# Adjusting the biaxial strain in the (0001) plane to bring ZnCdSeS (P3m1) to a target in-plane stress

The task is to find the biaxial strain in the (0001) plane for which the in-plane stress of ZnCdSeS (P3m1) equals 1.2 GPa, allowing 0.2 GPa. Runs are done with PBE in VASP. Calculations are limited to the settings -2.4, -1.2, +1.2 and +2.4 %.

The first calculation, at +2.4 %, comes out at 2.2 GPa. As the value is too high and more stretching needs more tensile stress, the search moves to -1.2 %. This gives -1.2 GPa. A straight line through the last two runs reaches the target at about +1.3 %. Nearest available setting is +1.2 %, which gives 1.2 GPa. That meets the target of 1.2 GPa within tolerance. No further runs needed.